## Finding a target film height for MoO3 (single layer) by varying the biaxial strain in its plane

At which biaxial strain in its plane does the film height of MoO3 (single layer) reach 6.292 Å, within 0.010 Å? We answer this with calculations using PET-OMAD-S in UPET. Runs are available at 0, +0.75, +1.5 and +3 % and at no other settings.

Starting at +3 %, the calculation returns 6.092 Å. The value from the first run, made at the end of the range, is too low. The remaining settings all lie on one side, so +0.75 % comes next. It yields 6.238 Å.

From a linear estimate through the last two runs we get about −0.08 %, so we run at the nearest available setting, 0 %. It gives 6.290 Å. This is within the tolerance of the target, so the search ends here after three runs.